**Progress on finding the pressure that gives Au (fcc) the wanted lattice parameter a**

Our aim was to locate the pressure at which Au (fcc) has a lattice parameter a of 4.0425 Å, allowing a deviation of 0.0040 Å, and we did this through a series of PBEsol calculations in VASP 6.6.1. The calculations could only be carried out at 0, 3, 6 and 12 GPa, so the answer has to be read from these settings.

The first run, at 0 GPa, gave 4.0819 Å. Since pressure usually shortens the lattice parameters, and the value found so far was too high, the search shifted to 6 GPa, where the result was 4.0398 Å. Since this is within the tolerance, the search was complete.